**Control of onset of strong absorption in CaAg2S2 (P-3m1) by pressure**

This memo describes a search for the pressure at which CaAg2S2 (P-3m1) has an onset of strong absorption of 3.94 eV, with a tolerance of 0.02 eV. The calculations use r2SCAN (shifted to the G0W0@HSE06 gap) in VASP. Only the following settings can be evaluated: 0, 5, 10 and 20 GPa.

The starting point is 0 GPa. The result there is 3.61 eV.

With the first run at the limit of the range giving too low a value, the remaining settings all lie on one side of it. Of these, 5 GPa is taken next. The result is 3.81 eV.

Drawing a straight line through the two most recent results gives an estimate of about 8.2 GPa. At 10 GPa, the nearest setting available, the value is 3.93 eV.

This satisfies the tolerance, and the search is concluded.